Our target is a density of 4.734 g/cm³ for InP (wurtzite), with a tolerance of 0.005 g/cm³. The quantity to vary is the strain along [0001] under uniaxial stress. Calculations are done with r2SCAN+D4 in the unnamed plane-wave code. Runs are possible only at the settings -1, 0, +1 and +2 %.

Start with a run at 0 %. This gives 4.746 g/cm³. The value so far is too high. We know that stretching a crystal usually lowers its density. This tells us which side to search. The next setting is +2 %, and it gives 4.692 g/cm³. The target is enclosed by the runs at 0 % and +2 %. A run at +1 %, inside this range, gives 4.719 g/cm³. The results for 0 % and +1 % lie on either side of 4.734 g/cm³. These two settings are neighbours. Neither is within the tolerance. We therefore keep 0 %, whose result is 4.746 g/cm³. The target would be reached at about +0.4 % on a straight line between them.